The question is which of 11 crystals of four elements reaches an effective electron mass of 0.39 mₑ within 0.04 mₑ. Each candidate gets its own r2SCAN calculation in VASP. I used structures relaxed with PBEsol as input for these calculations.

For reference, here is the minimum direct gap of every candidate from earlier calculations.

```
candidate          minimum direct gap (eV)
Zn2CdHgS4 (P3m1)                       1.2
Lu2YScO6 (P4/mmm)                      0.9
Mg3ScGaO6 (R3m)                        3.3
Zr2HfTiO8 (C222)                       3.5
Ca2TiSnO6 (Amm2)                       4.0
Mg4SnTe4Se (R3m)                       1.6
YScAl2O6 (P2_1/c)                      4.0
Sc6AlInN8 (P-42m)                      2.7
ZnAl2SnN4 (Pm)                         1.2
Sc2InBN4 (P2/m)                        1.6
LiSbSeO (R3m)                          2.2
```

For crystals of four elements, earlier results suggest that the effective electron mass is mostly larger when the minimum direct gap is larger. I pick the next candidate with this in mind. For Zr2HfTiO8, the first candidate, I get 0.94 mₑ. Too high, so I move to a smaller minimum direct gap and pick LiSbSeO (2.2 eV). The result is 0.41 mₑ. That matches the target of 0.39 mₑ, so the search ends here after two runs.